We search for the biaxial strain in the (0001) plane at which the density of GeSn (R-3m) reaches 5.287 g/cm³ within 0.020 g/cm³, using r2SCAN calculations in GPAW. The available settings are limited to 0, +1, +2 and +3 %.

A first run at +2 % gives a value of 5.314 g/cm³. We know that stretching a crystal usually lowers its density. As the present value is too high, the search continues with +3 % and obtains 5.238 g/cm³. The target of 5.287 g/cm³ falls between the results of the adjacent settings +2 % and +3 %. Both miss the tolerance, so the search finds no suitable setting. The best of the two is +2 %, which gives 5.314 g/cm³, and a straight line between the results meets the target at about +2.4 %.